Aim: among 10 crystals of space group Immm, find one with a mean nearest-neighbour distance of 2.83 Å (tolerance 0.03 Å). Each candidate is calculated in turn with PET-MAD-S 1.6, using UPET.

Each candidate's mean atomic mass, known beforehand, is listed below.

```
candidate  mean atomic mass (u)
Ta4WC5                    96.77
Sc3In2N5                  43.45
Zr2HfO6                   50.77
SiGeSn2O8                 38.84
Ta2NbC3                   81.81
Ag2Pd                    107.39
Mg3Te2S                   60.03
Cd5Se4S                   91.00
Ti3Nb2N5                  39.94
Pb3TeSe2                 151.19
```

Earlier results for crystals of space group Immm show that those with a higher mean atomic mass mostly have a larger mean nearest-neighbour distance. Used this to choose the next candidate.

1. First candidate: Zr2HfO6, mean nearest-neighbour distance 2.19 Å.
2. Too low, so next a crystal with a higher mean atomic mass: Ag2Pd (mean atomic mass 107.39 u), which gives 2.83 Å.

Match found: this is the crystal that was looked for. Search closed.